**Searching crystals that contain aluminium for a wanted Young's modulus**

Suppose we want a crystal with a Young's modulus of 120.3 GPa, give or take 10.0 GPa, among 13 crystals that contain aluminium. We calculate the Young's modulus of the candidates one by one with MACE-MPA-0, using MACE 0.3.16.

The table below lists the mean nearest-neighbour distance for each candidate, taken from earlier calculations.

```
candidate   structure  mean nearest-neighbour distance (Å)
Al2Ga2Sb3P        R3m                                 2.57
Ta3AlC4          Cmmm                                 2.20
Al4CoNi2Pt     P4/mmm                                 2.51
Al5NiCu4           Cm                                 2.45
Al2GaInSb4         Cm                                 2.70
Cr2AlB       P6_3/mmc                                 2.17
Al2CuIr       Heusler                                 2.59
Sc3AlInN5         R3m                                 2.22
AlCo2Ag        P4/mmm                                 2.64
LuZnAlPd        F-43m                                 2.84
Al4CoCu2Ir       Cmm2                                 2.52
Al3P2N           C222                                 2.10
YAlInN3          P3m1                                 2.24
```

A useful guide here comes from earlier results for crystals that contain aluminium. In these, a larger mean nearest-neighbour distance is mostly found together with a lower Young's modulus, and we chose candidates accordingly.

We begin the search with Al2GaInSb4 and obtain a Young's modulus of 59.5 GPa. We need to bring the value up, so the next crystal should have a smaller mean nearest-neighbour distance. We pick Al2CuIr (2.59 Å) and get 114.2 GPa. With this result the crystal meets the requirement, and the search stops.